## Search over number of layers for a target band gap in WS2 (P6_3/mmc)

The objective was a band gap of 1.994 eV (tolerance 0.050 eV) for WS2 (P6_3/mmc), adjusted through the number of layers. Runs were done in PySCF with RPBE. All calculations used structures previously relaxed at the PBE+D3(BJ) level. Only the settings 1, 2, 3 and 5 layers were available for runs.

A first calculation at 2 layers returned 1.425 eV. The first value was below the target. A probe at 3 layers was made next and yielded 1.210 eV. The result moved away from the target. The search switched to the other side, at 1 layer, which gave 1.975 eV. The tolerance was met, and the search ended here.